Among 9 crystals that contain zirconium, I am looking for one with a maximum zone-centre phonon frequency without LO shift of 235 cm⁻¹, within 20 cm⁻¹. I calculate the maximum zone-centre phonon frequency without LO shift one candidate at a time with PBE in VASP 6.6.1. For each candidate, the mean nearest-neighbour distance from earlier calculations is listed below.

| candidate | structure | mean nearest-neighbour distance (Å) |
|---|---|---|
| ZrWC2 | Pmm2 | 2.227 |
| ZrHf3O8 | Immm | 2.096 |
| ZrSe2 | P4_2/nmc | 2.699 |
| KLaZr2O6 | P4/mmm | 2.239 |
| Zr3CN2 | I4/mmm | 2.303 |
| ZrVSi2 | R-3m | 2.519 |
| ZrSiN2O | Cc | 1.740 |
| ZrTiO4 | P2_12_12 | 1.967 |
| Ba3ZrSn2O9 | P4/mmm | 2.263 |

Earlier results for crystals that contain zirconium indicate that the maximum zone-centre phonon frequency without LO shift tends to be lower when the mean nearest-neighbour distance is larger, so I chose candidates with this in mind.

The first candidate is ZrSiN2O, with a maximum zone-centre phonon frequency without LO shift of 989 cm⁻¹. Above target, so the next candidate is ZrSe2, with a larger mean nearest-neighbour distance of 2.699 Å. It gives 223 cm⁻¹. This crystal meets the target of 235 cm⁻¹, and I stopped the search here.